Finding the share of Al replaced by Ga that gives AlCdAsSe (R3m) a chosen Debye temperature

To find the share of Al replaced by Ga at which AlCdAsSe (R3m) has a Debye temperature of 254 K within 1 K, runs at several settings are calculated with PBEsol in VASP 6.6.1. Calculations are available only at 0, 33.3, 66.7 and 100 %.

The search begins at 100 %, which gives 250 K.

The search began at the end of the range of settings, where the result came out too low. This leaves settings on one side only. With 33.3 % the calculation gives 259 K.

The last two runs, joined by a straight line, point to about 70 %. The nearest setting on offer is 66.7 %. It gives 255 K.

That is close enough to the target of 254 K, and the search stops here.